Search over share of Zn replaced by Cd for a target mean nearest-neighbour distance of MgZnTe2 (P3m1)

The question addressed was at what share of Zn replaced by Cd the mean nearest-neighbour distance of MgZnTe2 (P3m1) would be 2.77 Å, with a tolerance of 0.01 Å. It was answered by a series of r2SCAN calculations in the unnamed code. The calculations were restricted to 0, 33.3, 66.7 and 100 %, and no other settings were available.

The search began at 33.3 %, where the result was 2.71 Å. This was lower than the target. A single result did not show in which direction to move, so the calculation was repeated at 0 %, which gave 2.69 Å. The last step had gone in the wrong direction, so the next run was made on the other side, at 66.7 %. It gave 2.74 Å. Since the last step had not gone far enough, the next run was made beyond it, at 100 %, yielding 2.81 Å. Although the settings 66.7 % and 100 % were neighbours whose results enclosed the target of 2.77 Å, neither result fell within the tolerance. The nearest value, 2.74 Å, came from 66.7 %. A linear estimate between the two put the target at about 81 %.